### The biaxial strain in the (001) plane at which YPbPS (P4/mmm) reaches a chosen mean nearest-neighbour distance

Problem: find the biaxial strain in the (001) plane for which the mean nearest-neighbour distance of YPbPS (P4/mmm) is 2.8852 Å, within 0.0060 Å. Method: calculations with r2SCAN+rVV10, carried out in VASP. Keep in mind that the crystal can be computed at -4.5, -3, -1.5 and 0 % only.

The search begins with a run at -4.5 %, which gives 2.7591 Å.

It is known that stretching a crystal usually moves its atoms apart. Since the value so far is too low, this points the search toward -3 %, and that setting gives 2.8024 Å.

The linear estimate from the last two runs is about -0.1 %. The closest setting we can use is 0 %, and there the result is 2.8891 Å.

That result is close enough to 2.8852 Å, and the search stops after three runs.